# Which thickness of a film with (11-20) faces brings the minimum direct gap of ZnAlPS (R3m) to a set value?

For ZnAlPS (R3m), find the thickness of a film with (11-20) faces that gives a minimum direct gap of 1.986 eV, to within 0.006 eV. You compute each setting with LDA in Quantum ESPRESSO. All calculations use geometries relaxed beforehand with HSE06. For this task, you pick your runs from 5.7, 9.6, 13.4 and 17.2 Å and from nothing else.

You start at 9.6 Å and obtain 1.966 eV.

Too low, and with only one point you cannot tell the direction. The next run, at 17.2 Å, gives 2.006 eV.

Since the results at 9.6 Å and 17.2 Å bracket the target, you try 13.4 Å, which lies between them, and get 1.982 eV.

With this result the search is complete.